Films that contain titanium: looking for a given density of states near the Fermi level

Our goal is a density of states near the Fermi level of 0.55 states/eV per atom, within 0.04 states/eV per atom, among 15 films that contain titanium. We run PBE in GPAW on one candidate at a time. The table below lists the mean nearest-neighbour distance of each candidate, taken from earlier calculations.

```
candidate       crystal structure                     film  mean nearest-neighbour distance (Å)
TiTaSi4(010)               P2_1/m                    7.2 Å                                 2.48
TiAg(100)                  P4/nmm                    7.3 Å                                 2.78
TiNb3Mn2(0001)                  –  11 Å, Ti at the surface                                 2.63
TiMoC(11-20)                 P3m1                    7.5 Å                                 2.06
TiRe(010)                    Cmmm                   18.2 Å                                 2.65
TiTaSiGe(100)              Pmn2_1                    7.0 Å                                 2.52
Ti2AlCu(110)                 Pmmm                    9.3 Å                                 2.68
TiWC(11-20)                  P3m1                    7.5 Å                                 2.07
Ti2Ag(001)                      –  12 Å, Ag at the surface                                 2.88
Ti3Mo4(110)                  C2/m                    4.2 Å                                 2.46
Ti2ZnSi(110)                 Pmmm                    6.8 Å                                 2.70
Ti3Sn(001)                   Cmcm                    7.1 Å                                 2.82
ZrTiSi2(010)               Pmc2_1                   10.4 Å                                 2.53
HfTiC2(001)                     –   9 Å, Hf at the surface                                 2.15
ZrTi2N3(10-10)              P-3m1                    8.0 Å                                 2.04
```

Earlier results for films that contain titanium show that those with a larger mean nearest-neighbour distance mostly have a higher density of states near the Fermi level. We use this to guide the choice. First we calculate ZrTiSi2(010) and get 0.74 states/eV per atom. That is too high, so we move to a crystal with a smaller mean nearest-neighbour distance: Ti3Mo4(110), at 2.46 Å. It gives 1.49 states/eV per atom. The result for Ti3Mo4(110) breaks the rule of thumb, a reminder that the mean nearest-neighbour distance is not the only factor. The search continues. To bring the result down, we choose ZrTi2N3(10-10), whose mean nearest-neighbour distance of 2.04 Å is smaller. Its result is 0.55 states/eV per atom. This is the crystal we were looking for, so the search stops here.